The task is to find, among 8 crystals of space group Immm that contain nitrogen, a crystal whose formation energy is -2.02 eV/atom to within 0.01 eV/atom. Each candidate is calculated separately using CP2K 2026.2 with PBEsol. For each candidate, the volume per atom from earlier calculations is listed below.

| candidate | volume per atom (Å³) |
|---|---|
| Lu2TaN3O | 12.9 |
| Sc3SN2 | 13.1 |
| Y2TaN3O | 13.3 |
| La2TaN3O | 14.6 |
| TaAl2N3O | 11.9 |
| Sc3S2N | 15.1 |
| HfTi2CN2 | 10.3 |
| Sc2TaN3O | 12.4 |

Earlier results for crystals of space group Immm that contain nitrogen show that those with a larger volume per atom mostly have a lower formation energy, and I used this to guide my choice.

First I calculated HfTi2CN2, and the formation energy is -1.69 eV/atom.

Since the result is too high, I moved to TaAl2N3O, whose volume per atom is larger at 11.9 Å³. The result is -0.67 eV/atom.

For TaAl2N3O the value moved the wrong way, contrary to what the rule of thumb suggests. So the volume per atom does not decide everything, and I carry on. Since the result is too high, I moved to La2TaN3O, whose volume per atom is larger at 14.6 Å³. The result is -1.95 eV/atom.

A straight line through the last two results puts the target at a volume per atom of about 14.7 Å³. Of the remaining candidates, Sc3S2N comes nearest (15.1 Å³), and it gives -2.02 eV/atom.

This meets the target: Sc3S2N gives -2.02 eV/atom, after four runs in total.